Selecting from crystals that contain calcium by maximum zone-centre phonon frequency without LO shift

Target: a maximum zone-centre phonon frequency without LO shift of 198.2 cm⁻¹, tolerance 9.0 cm⁻¹, among 11 crystals that contain calcium. The calculations use PET-OMAD-S in UPET and treat one candidate at a time. Earlier calculations supply the bulk moduli listed here for all candidates.

```
candidate	bulk modulus (GPa)
CaF2 (fluorite)	82.74
CaSi2 (P4_332)	65.04
CaZn2P2 (P-3m1)	71.96
Sr2CaTe3 (P-3m1)	36.39
BaSrCa2Sn2 (Pmn2_1)	28.12
CaZn5 (P6/mmm)	70.11
CaMg2BiAs (P3m1)	42.08
Ca2ZrSnS6 (P2_1/c)	66.20
CsCaIBr2 (P4/mmm)	19.82
Ca2PBr (R-3m)	36.43
CaMg2SbN (P4/mmm)	71.86
```

For crystals that contain calcium, earlier results link a higher bulk modulus to a higher maximum zone-centre phonon frequency without LO shift in most cases. The search uses this to pick candidates.

The candidate BaSrCa2Sn2 goes first and gives 176.2 cm⁻¹.

The result falls short of the target. We move to a higher bulk modulus and pick Sr2CaTe3 (36.39 GPa), which gives 200.9 cm⁻¹.

The result matches the target of 198.2 cm⁻¹ within the tolerance. This is the crystal the search looks for.